### The share of Ge replaced by Sn required for a given volume per atom of GeTe (R3m)

The volume per atom of GeTe (R3m) depends on the share of Ge replaced by Sn. The setting at which it reaches 30.9 Å³, within 0.2 Å³, is located here by calculations with PBEsol in the unnamed plane-wave code. The available settings are restricted to 0, 25, 50, 75 and 100 %, and no intermediate values can be computed.

Starting at 75 %, one obtains 30.2 Å³.

Being too low, this value calls for a second run, since the direction of change cannot be inferred from one result. At 25 % the value is 27.7 Å³.

Drawing a straight line through the two most recent results, one expects the target at roughly 89 %. At 100 %, the nearest setting to this, the value is 31.0 Å³.

It agrees with the target of 30.9 Å³ within the tolerance, which concludes the search.